**Locating a desired density of states near the Fermi level among films that contain cobalt**

Among 10 films that contain cobalt, one with a density of states near the Fermi level of 0.479 states/eV per atom, within 0.040 states/eV per atom, was searched for by calculating candidates one by one with PBE in Quantum ESPRESSO 7.5. Earlier calculations provide the mean nearest-neighbour distance for every candidate, as given below.

<table>
<tr><th>candidate</th><th>crystal structure</th><th>film</th><th>mean nearest-neighbour distance (Å)</th></tr>
<tr><td>AlCo(10-10)</td><td>R-3m</td><td>3.9 Å</td><td>2.3707</td></tr>
<tr><td>Ti4Co(10-10)</td><td>–</td><td>13 Å, Co at the surface</td><td>2.5963</td></tr>
<tr><td>FeCo2(0001)</td><td>P-3m1</td><td>6.2 Å</td><td>2.4889</td></tr>
<tr><td>Co3NiSi4(001)</td><td>P2_1</td><td>8.9 Å</td><td>2.3142</td></tr>
<tr><td>CoNiRu(11-20)</td><td>P3m1</td><td>6.5 Å</td><td>2.4245</td></tr>
<tr><td>FeCoPd(100)</td><td>I4mm</td><td>5.8 Å</td><td>2.4446</td></tr>
<tr><td>CoNiPt2(110)</td><td>Pmmm</td><td>6.5 Å</td><td>2.6043</td></tr>
<tr><td>TaCo3(0001)</td><td>R-3m</td><td>10.4 Å</td><td>2.4888</td></tr>
<tr><td>Co3Se4(001)</td><td>C2/m</td><td>5.4 Å</td><td>2.2179</td></tr>
<tr><td>CoNiSi4(11-20)</td><td>R-3m</td><td>3.8 Å</td><td>2.3009</td></tr>
</table>

In earlier results for films that contain cobalt, those with a larger mean nearest-neighbour distance were mostly found to have a higher density of states near the Fermi level, and the candidates were selected accordingly.

Starting with CoNiPt2(110), we obtain a density of states near the Fermi level of 1.339 states/eV per atom.

Being too high, the value calls for a smaller mean nearest-neighbour distance. For CoNiSi4(11-20), with 2.3009 Å, the result is 0.506 states/eV per atom.

This crystal is therefore the one sought, and the search ended after two runs.